The question is at which pressure the lattice parameter c of TaSiC2 (P6_3mc) comes to 10.93 Å, within 0.01 Å. It was answered by calculations with PBE using the unnamed code. Results can be obtained at 0, 3, 6, 9 and 12 GPa, and at no other settings.

The first run, at 3 GPa, gave 11.07 Å. Because pressure usually shortens the lattice parameters, a value that is too high indicates on which side the next setting should lie. Accordingly, 9 GPa was tried, with a result of 10.98 Å. According to a straight line through the two latest results, the target lies at about 12.3 GPa. At 12 GPa, the nearest possible setting, 10.93 Å was obtained. The search was concluded at 12 GPa, where 10.93 Å meets the target, after three runs.